Which biaxial strain in the (001) plane brings SiGeO4 (Cmmm) to the wanted minimum direct gap

I searched for the biaxial strain in the (001) plane at which the minimum direct gap of SiGeO4 (Cmmm) is 2.787 eV, give or take 0.020 eV, using RPBE in GPAW. The crystal structures were relaxed with PBEsol before these calculations. Runs are possible at 0, +1, +2 and +3 % and at no setting in between.

At 0 %, the first result was 2.908 eV. After the first result came back too high at an end of the range, the search could only go one way. +1 % was next in line and returned 2.782 eV. Since that falls inside the tolerance, no further runs were needed. In total it took two runs. An interpolation between the runs places exactly 2.787 eV at about +0.96 %.